The search looks among 15 films that contain oxygen for one with an ionisation energy of 5.694 eV, within 0.100 eV. Candidates are calculated one by one with HSE06 in the unnamed code. Geometries were taken from a prior relaxation with PBE. For each candidate, the band gap is known from earlier calculations:

```
candidate        crystal structure                    film  band gap (eV)
KSbO3(11-20)                   R-3                  11.0 Å          3.905
MgTiO3(0001)                     –  9 Å, Ti at the surface          3.625
ZnAlInO4(11-20)                R3m                   6.6 Å          3.227
ZrO2(100)                   Pca2_1                  13.3 Å          5.130
SiO2(110)                   C222_1                   4.4 Å          7.236
MgO(110)                 rock salt                   6.0 Å          3.368
AlInO3(11-20)                  R3c                  10.4 Å          3.206
TiZnO3(010)                 Pna2_1                   7.6 Å          4.536
Mg2ZnO3(010)                  Immm                   8.6 Å          3.937
NbAlO4(100)                   C2/m                   5.8 Å          5.184
In2WO6(001)               P4_2/mnm                  19.3 Å          2.684
Sc2TaNbO8(010)                Cmmm                  10.4 Å          3.437
Al2O3(100)                    Pbcn                  10.6 Å          5.591
Sr2ZrTiO6(100)                I4/m                  11.4 Å          4.493
InCuO2(11-20)                 R-3m                  10.1 Å          1.377
```

Earlier results for films that contain oxygen show that those with a larger band gap mostly have a higher ionisation energy. This trend guided the choice of candidates. First, TiZnO3(010) is calculated: 8.130 eV. This is too high, so a crystal with a smaller band gap is next: InCuO2(11-20), at 1.377 eV. It gives 5.256 eV. This is too low, so a crystal with a larger band gap is next: In2WO6(001), at 2.684 eV. It gives 5.599 eV. This is the crystal that was looked for, and the search ends.